For ZnCO3 (R-3c), the biaxial strain in the (10-10) plane giving a volume per atom of 8.989 Å³, to within 0.030 Å³, was sought through a series of calculations with PBEsol in VASP 6.6.1. The runs were restricted to the following settings: -3, -1.5, 0, +1.5 and +3 %.

A first calculation at +3 % yielded 9.681 Å³. The result up to this point was too high. Because stretching a crystal usually gives it more volume, the setting was changed to +1.5 %. This gave 9.502 Å³. The straight line through the two most recent results crossed the target near -2.8 %. At -3 %, the nearest available setting, the result was 8.997 Å³. This was within the tolerance, and the search ended.